# Searching crystals of space group I4/mmm that contain sulfur for a target minimum direct gap

Among 14 crystals of space group I4/mmm that contain sulfur, we look for a minimum direct gap of 2.9 eV within 0.1 eV, computing each candidate with r2SCAN in VASP.

The following table gives the formation energy of the candidates, as obtained in earlier calculations.

| candidate | formation energy (eV/atom) |
|---|---|
| MgGe2SeS2 | −0.587 |
| BaCu2S2 | −1.125 |
| Ba3Zr2S7 | −2.196 |
| CaCu2S2 | −1.003 |
| K6SeS2 | −1.272 |
| MgSn2SeS2 | −0.749 |
| CdPb2SeS2 | −0.657 |
| Pb5Te4S | −0.519 |
| MgPb2SeS2 | −0.917 |
| Cu2PbS2 | −0.347 |
| Na6SeS2 | −1.279 |
| Li6SeS2 | −1.509 |
| NaAgS | −0.719 |
| BaAu2S2 | −0.758 |

Among crystals of space group I4/mmm that contain sulfur, a higher formation energy has mostly gone together with a smaller minimum direct gap in earlier results, and the search makes use of this.

Candidate one is MgSn2SeS2, which yields 1.0 eV. This is too low, so we take a crystal with a lower formation energy next: Na6SeS2, whose formation energy is −1.279 eV/atom. It gives 2.9 eV. That is within the tolerance, so the search has found its crystal.